# Screening crystals that contain zinc for a target elastic constant C33

Target elastic constant C33 100 GPa, tolerance 4 GPa, among 12 crystals that contain zinc. Calculations one candidate at a time, MACE-MPA-0 in MACE. Known formation energy per candidate, taken from previous calculations:

```json
[
  {"candidate": "Zn6CuO7", "structure": "R3m", "formation energy (eV/atom)": -1.4133},
  {"candidate": "Zn2HgSeS2", "structure": "P3m1", "formation energy (eV/atom)": -0.5311},
  {"candidate": "ZnSnSe2", "structure": "R-3m", "formation energy (eV/atom)": -0.4069},
  {"candidate": "ThZnIr", "structure": "P-62m", "formation energy (eV/atom)": -0.7486},
  {"candidate": "Zn4TeSe2S", "structure": "I-42m", "formation energy (eV/atom)": -0.6704},
  {"candidate": "MgZn5S6", "structure": "R3", "formation energy (eV/atom)": -0.9104},
  {"candidate": "LaZnPt2", "structure": "P6_3/mmc", "formation energy (eV/atom)": -0.9278},
  {"candidate": "EuZnSe2", "structure": "R-3m", "formation energy (eV/atom)": -1.1628},
  {"candidate": "CaZn3O4", "structure": "I-42m", "formation energy (eV/atom)": -1.8974},
  {"candidate": "ZrZnCu2Se4", "structure": "I-42m", "formation energy (eV/atom)": -0.6049},
  {"candidate": "ZnCdO2", "structure": "P-6m2", "formation energy (eV/atom)": -1.2126},
  {"candidate": "Zn5CdSe4S2", "structure": "R3", "formation energy (eV/atom)": -0.7117}
]
```

Among crystals that contain zinc, those with a higher formation energy have mostly had a lower elastic constant C33 in earlier results. The choice follows this trend.

For ZrZnCu2Se4, calculated first, the result is 67 GPa. Being below the target, this result points to a crystal with a lower formation energy. LaZnPt2, whose formation energy is −0.9278 eV/atom, gives 182 GPa. The last two results, joined by a straight line, place the target near a formation energy of −0.6976 eV/atom. Of the remaining candidates, Zn5CdSe4S2 (−0.7117 eV/atom) is closest. Result 105 GPa. Straight-line estimate: formation energy −0.6977 eV/atom. Next: Zn4TeSe2S, at −0.6704 eV/atom. Result 70 GPa. Search ended without a match after four runs. From the results so far and the search rule, the wanted crystal should have a formation energy between −0.7117 eV/atom and −0.6704 eV/atom, but no untried candidate falls in that range. Closest result: Zn5CdSe4S2, at 105 GPa.